## A crystal with the wanted band gap among crystals that contain indium

Goal: find a crystal among 12 crystals that contain indium with a band gap of 0.876 eV ± 0.080 eV. Each candidate gets its own r2SCAN run in VASP 6.6.1. All structures come from an earlier relaxation with PBEsol. The candidates, with their mean atomic mass, which is known already:

| candidate | structure | mean atomic mass (u) |
|---|---|---|
| AlGaIn4As6 | Cm | 84 |
| NbInO4 | Cmmm | 45 |
| AlIn6As2P5 | R3m | 73 |
| InCu2Au2 | P3m1 | 127 |
| ZnIn2Se4 | Aem2 | 87 |
| AlIn2Cu3O6 | C2/m | 45 |
| Al2In3P5 | I-4m2 | 55 |
| NbInGe2O6 | P4/mmm | 45 |
| Ga3InCu4O8 | P-3m1 | 44 |
| InSbSe3 | R3m | 95 |
| In2AsP | I-42d | 84 |
| K4TaInCl12 | R-3m | 49 |

For crystals that contain indium, previous results show the band gap is mostly smaller where the mean atomic mass is higher. We use this to pick the next candidate. Al2In3P5 goes first and comes out at 1.672 eV. Too high. Going to a higher mean atomic mass, I picked AlGaIn4As6 (84 u), which gives 0.557 eV. A linear estimate from the two most recent results suggests a mean atomic mass of approximately 76 u. The nearest remaining candidate is AlIn6As2P5, with 73 u, which yields 0.884 eV. This crystal fits the target of 0.876 eV. The search ends here.